## On the strain along [1-100] under uniaxial stress required for a given transverse strain of Al7In2Ni6 (R3)

The question considered here is which strain along [1-100] under uniaxial stress gives Al7In2Ni6 (R3) a transverse strain of -0.27 %, to within 0.06 %. It is answered with PET-OMAD-S calculations carried out in UPET 0.3.1. The set of settings at which calculations were possible is limited to -2.4, -1.2, +1.2 and +2.4 %.

A first run is made at -1.2 %, giving 0.33 %. The value obtained so far is too high. Since a crystal that is stretched in one direction usually shrinks across it, the next run uses +2.4 %, which gives -0.55 %. The last two results, joined by a straight line, indicate a setting of about +1.3 %. The next run uses the closest available value, +1.2 %, and gives -0.28 %. The target is thus reached within the tolerance, and the search ends here.